The question is which of 8 point defects in crystals that contain selenium comes within 0.10 % of a change in volume per atom of 1.94 %. Calculations with r2SCAN+D3(BJ) in VASP check one candidate at a time. Each candidate already has a calculated distance to the site's neighbours. The values are these:

| candidate | crystal structure | defect | mean distance to neighbours (Å) |
|---|---|---|---|
| Ta2Se | P4/nmm | 12.5% Sb | 3.02 |
| WSeS | P-3m1 | As-doped, cell of 24 atoms | 2.54 |
| Sn4Se7S | Pm | P-doped, cell of 24 atoms | 2.59 |
| TiSn2Se6 | P-3m1 | 25% In | 2.72 |
| TaNbW2Se8 | Pmm2 | Bi-doped, cell of 24 atoms | 3.00 |
| Sb2Se3 | Pnma | Cl-doped, cell of 40 atoms | 2.91 |
| WMoSe4 | Pmmn | 12.5% Bi | 2.88 |
| WSe2 | P6_3/mmc | Mg-doped, cell of 24 atoms | 2.61 |

For point defects in crystals that contain selenium, earlier results link a larger distance to the site's neighbours to a larger change in volume per atom in most cases. The search uses this to pick candidates.

1. For WMoSe4 with 12.5% Bi, the first candidate, the calculation gives 4.09 %.
2. The value is too high. Next comes Mg-doped WSe2, with a smaller distance to the site's neighbours of 2.61 Å, and it gives 1.98 %.

The result matches the target of 1.94 % within the tolerance. This is the crystal the search looks for.